We want to find the biaxial strain in the (010) plane at which ZrHfSe4 (Pc) has a band gap of 0.797 eV, within 0.007 eV. The runs are done with PBE in GPAW. Keep in mind that calculations are available only at -2, -1, 0, +1 and +2 %, so the answer has to be one of these settings.

The calculation at 0 % comes out at 0.704 eV. This is too low, and one run does not tell us which way to go. A second run at -1 % gives 0.628 eV. From the last two runs, a linear estimate gives roughly +1.2 %. The closest available choice is +1 %, where we find 0.777 eV. Not far enough yet. A run further along, at +2 %, yields 0.795 eV. The result lies within the tolerance, and we are done.

All runs discussed so far are collected below in the order in which they were made.

```
strain (%)  band gap (eV)
0                   0.704
-1                  0.628
1                   0.777
2                   0.795
```